## Picking from crystals of space group R3 by minimum direct gap

Goal: which of 12 crystals of space group R3 has a minimum direct gap of 1.3 eV, within 0.1 eV? Minimum direct gap calculated one candidate at a time, with RPBE in GPAW 26.7.0. Geometry came from an earlier relaxation with PBE, not with the method used here.

Table of candidates with their known mean atomic mass:

| candidate | mean atomic mass (u) |
|---|---|
| LaFe2BiO6 | 55.6 |
| YGa3O6 | 39.4 |
| Zr3Si3N8 | 33.6 |
| Li2TaPO6 | 32.2 |
| Hf3Ge3N8 | 61.8 |
| Si3Ge3N8 | 29.6 |
| Li2TaSbO6 | 41.3 |
| Zr3Sn3N8 | 53.0 |
| Al3GaS6 | 34.3 |
| MgSO | 24.1 |
| HfTiInCuO6 | 50.1 |
| Li2TaAsO6 | 36.6 |

For crystals of space group R3, a higher mean atomic mass mostly goes with a smaller minimum direct gap. That is from earlier results. We use it to pick the next candidate.

First candidate: MgSO. Minimum direct gap: 2.2 eV. The value is too high. With a higher mean atomic mass of 34.3 u, Al3GaS6 is next and gives 2.2 eV. Over target, so higher mean atomic mass next. Candidate Li2TaSbO6, mean atomic mass 41.3 u. Result: 3.3 eV. Li2TaSbO6 breaks the trend. Cannot rely on mean atomic mass alone. Search goes on. Over target, so higher mean atomic mass next. Candidate Hf3Ge3N8, mean atomic mass 61.8 u. Result: 1.3 eV. That matches the target of 1.3 eV. This is the crystal we looked for.